We want to find, among 13 crystals that contain lead, one with a maximum zone-centre phonon frequency without LO shift of 606.3 cm⁻¹ give or take 30.0 cm⁻¹. Each candidate is calculated in turn using UPET with PET-OMat-S. The table below lists the volume per atom of each candidate, taken from earlier calculations.

| candidate | volume per atom (Å³) |
|---|---|
| Si3PbC4 (P3m1) | 12.3 |
| HgPb2S3 (Immm) | 25.3 |
| Nb2PbC (P6_3/mmc) | 16.7 |
| Mn2GaAg4Pb (R-3m) | 18.4 |
| Na2PbPN (P4/mmm) | 20.0 |
| Au4SiPbAs2P2 (Amm2) | 21.5 |
| InCo3PbS2 (R-3m) | 16.5 |
| Fe2SnPbO6 (R3) | 12.6 |
| V6GaPb (Pm-3) | 14.9 |
| Pb7Te2S5 (C2/m) | 29.4 |
| Si2Ge3Pb2C (Amm2) | 23.9 |
| LaAlPb (I4_1md) | 28.4 |
| Si5PbN8 (R-3m) | 9.6 |

Among crystals that contain lead, a larger volume per atom has mostly gone with a lower maximum zone-centre phonon frequency without LO shift in earlier results, and the search uses this to choose candidates.

Our first calculation is for Na2PbPN, with a result of 431.1 cm⁻¹. That is too low, so we move to a crystal with a smaller volume per atom: InCo3PbS2, at 16.5 Å³. It gives 397.6 cm⁻¹. The result for InCo3PbS2 moved away from the target, against the rule of thumb, so volume per atom is clearly not the only thing that matters. We need to go up, so we try Si3PbC4, whose volume per atom of 12.3 Å³ is smaller. The calculation gives 878.7 cm⁻¹. Drawing a straight line through the two latest results, we expect the target near a volume per atom of 14.7 Å³. The closest remaining candidate is V6GaPb (14.9 Å³), which gives 231.4 cm⁻¹. Going by a straight line through the last two points, the target should sit at a volume per atom of about 13.4 Å³. The best match still available is Fe2SnPbO6, with 12.6 Å³. Its result is 622.5 cm⁻¹. Since the value is within the tolerance, this is the crystal the search was meant to find.